## Memo: share of P replaced by As needed to reach a target mean nearest-neighbour distance for SnP (rock salt)

Target: a mean nearest-neighbour distance of 2.88 Å for SnP (rock salt), within 0.01 Å. The setting varied is share of P replaced by As, and the mean nearest-neighbour distance is calculated with PBE using the unnamed plane-wave code. Runs are available only at 0, 25, 50, 75 and 100 %.

At 0 %, the starting point, the result is 2.80 Å. The first run used the setting at one end of the range, and its value came out too low. Only settings on one side remain, so 25 % is next. It gives 2.83 Å. From the last two points, a linear estimate places the target at about 67 %. The run at 75 %, the closest setting, returns 2.88 Å. This lies within tolerance of the target of 2.88 Å, and the search ends after three runs.